Question: which of 15 crystals of space group I-42m that contain oxygen has a band gap of 1.855 eV, within 0.100 eV? We calculate the band gap with PBEsol in VASP 6.6.1, one candidate at a time. Known formation energies of the candidates, from earlier calculations:

```
candidate  formation energy (eV/atom)
Rb2KVO8                        −1.388
LuScIn2O6                      −2.148
La2WO6                         −2.994
La2CrO6                        −2.860
NaLaZr2O6                      −3.265
VAu4O4                         −0.735
NaHf2FeO6                      −2.551
CsYSn2O6                       −2.046
RbScNb2O6                      −2.606
SrCaSn2O6                      −2.326
SrTi2PbO6                      −2.845
ScZr2AuO6                      −2.668
VAu3O4                         −0.577
SrZrAl2O6                      −3.146
La2MoO6                        −2.956
```

Earlier results on crystals of space group I-42m that contain oxygen link the two properties. Where the formation energy is higher, the band gap is mostly smaller, and this guides which candidate to try.

The first crystal calculated is ScZr2AuO6. Result: 0.000 eV.

Below target. Next is NaLaZr2O6, with a lower formation energy of −3.265 eV/atom. Result: 3.721 eV.

On a straight line through the last two points, the target needs a formation energy of roughly −2.966 eV/atom. Nearest among those left: La2MoO6, at −2.956 eV/atom. It gives 3.564 eV.

Too high, so we go to a higher formation energy: SrTi2PbO6 (−2.845 eV/atom), which gives 1.860 eV.

This crystal meets the condition, and the search ends here.